Target: a density of 10.974 g/cm³ within 0.006 g/cm³ for PdPtSiSn (Pmc2_1). Variable: biaxial strain in the (010) plane. Calculations: PBEsol, VASP 6.6.1. Runs can be made only at -1.5, -1, -0.5 and 0 %.

Run 1 (0 %): 10.844 g/cm³.
The value so far is too low. Since stretching a crystal usually lowers its density, the next setting is -1 %, on the side this indicates. It gives 10.930 g/cm³.
A straight line through the last two runs reaches the target at about -1.51 %. The nearest available setting is -1.5 %, which gives 10.973 g/cm³.
That meets the target of 10.974 g/cm³ within the tolerance, so no further run is needed.